**Picking one of the crystals of space group P-3m1 by its c-axis thermal expansion coefficient at 300 K**

Here we ask which of 15 crystals of space group P-3m1 comes within 1 ×10⁻⁶/K of a c-axis thermal expansion coefficient at 300 K of 19 ×10⁻⁶/K. Calculations with PET-OMAD-S in UPET are run for one candidate after another. For each candidate, the Debye temperature is already known from earlier calculations. The values are collected in the following table.

```
candidate	elastic Debye temperature (K)
Sc2InN3	644.99
Al2GaN3	929.57
Si3Ge	470.00
Pb3Te2S	162.67
CaBe2As2	439.38
MgPb2SeS2	243.00
SrZn2N2	507.62
Pb3TeSe2	181.16
Zr2TaC2N	590.12
Sc2GaN3	671.89
Y2O3	413.92
CaAl2Si2	460.44
RhRu	497.83
BaCd2As2	223.94
TaMoC2	627.06
```

Earlier results for crystals of space group P-3m1 show that those with a higher Debye temperature mostly have a smaller c-axis thermal expansion coefficient at 300 K. We use this to guide the choice among the candidates.

First up is CaAl2Si2. Its c-axis thermal expansion coefficient at 300 K is 7 ×10⁻⁶/K.

The result is below the target. We therefore move to a lower Debye temperature and try Y2O3 (413.92 K), which gives 19 ×10⁻⁶/K.

With that, this crystal meets the target of 19 ×10⁻⁶/K, and no further candidates need checking.